## Screening of crystals of space group Aem2 that contain selenium for effective electron mass

Which of 9 crystals of space group Aem2 that contain selenium has an effective electron mass of 0.160 mₑ, within 0.006 mₑ? The effective electron mass is calculated for one candidate at a time with PBEsol in VASP.

Earlier calculations provide the band gap for every candidate, as shown below.

```
candidate     band gap (eV)
Mg4Te2SeS             2.079
MgZnSnSe4             1.161
CaZnSnSe4             1.117
ZnCd2HgSe2S2          0.363
CdAg2SiSe4            0.324
CaIn2Se4              1.329
ZnIn2Se4              0.846
Li2HgSiSe4            1.697
In2CdSe4              0.652
```

Among crystals of space group Aem2 that contain selenium, a larger band gap has mostly gone with a larger effective electron mass in earlier results. The choice of candidates follows this rule.

Calculation begins with ZnIn2Se4, whose effective electron mass is 0.095 mₑ. Too low, so the search turns to a larger band gap, choosing CaIn2Se4 (1.329 eV), which gives 0.186 mₑ. The last two results, joined by a straight line, point to a band gap near 1.191 eV. Among those left, MgZnSnSe4 at 1.161 eV is closest, and it gives 0.160 mₑ. This meets the target of 0.160 mₑ within the tolerance, so the crystal is the one looked for.